Search over biaxial strain in the (11-20) plane for a target volume per atom of BiSb (R3m)

The volume per atom of BiSb (R3m) was to be brought to 33.27 Å³, within 0.10 Å³, by choice of the biaxial strain in the (11-20) plane. The runs used PBEsol in VASP. Runs were possible only at the following settings: 0, +1.5, +3 and +4.5 %.

The search began at 0 %, which gave 32.27 Å³. With the value so far too low, the search moved to the side indicated by the physics, because stretching a crystal usually gives it more volume. The run at +3 % gave 33.61 Å³. With the target between the values at 0 % and +3 %, the next run was placed at +1.5 %. It gave 32.91 Å³. Between the neighbouring settings +1.5 % and +3 % the result passed through 33.27 Å³, but no available setting came within the tolerance. The closest result, 33.61 Å³, came from +3 %. A linear estimate put the crossing at about +2.3 %.